### Search over biaxial strain in the (100) plane for a chosen band gap of HfPtS4 (P2/m)

At which biaxial strain in the (100) plane does the band gap of HfPtS4 (P2/m) reach 0.47 eV, within 0.01 eV? I answer this with PBE calculations in Quantum ESPRESSO 7.5. Before these calculations, I relaxed the crystal structures with PBE+D3(BJ). In this workflow I am limited to the settings -3.6, -2.4, -1.2 and 0 %.

The first run, at -1.2 %, gives 0.66 eV.

That is too high, and one run does not tell me which way to go, so I make a second run at 0 %. It gives 0.68 eV.

Since the result moved away from the target, I go the other way, to -3.6 %, and get 0.47 eV.

The value is within the tolerance, which completes the search in three runs.

The table below lists every run described above, in the order I made them.

\begin{tabular}{lr}
\hline
strain (\%) & band gap (eV) \\
\hline
-1.2 & 0.66 \\
0 & 0.68 \\
-3.6 & 0.47 \\
\hline
\end{tabular}